# Effect of share of In replaced by Ga on the lattice parameter b of AlIn4As3P2 (Cm)

The aim is to find the share of In replaced by Ga at which the lattice parameter b of AlIn4As3P2 (Cm) reaches 3.947 Å, within 0.010 Å. This is determined by calculations with r2SCAN in VASP 6.6.1. Calculations can be carried out only at the following settings: 0, 25, 50, 75 and 100 %.

At 50 %, the first run yields 4.055 Å. With the value too high and the trend unknown, the next run is placed at 100 %, giving 3.949 Å. This result lies within the tolerance, and the search ended.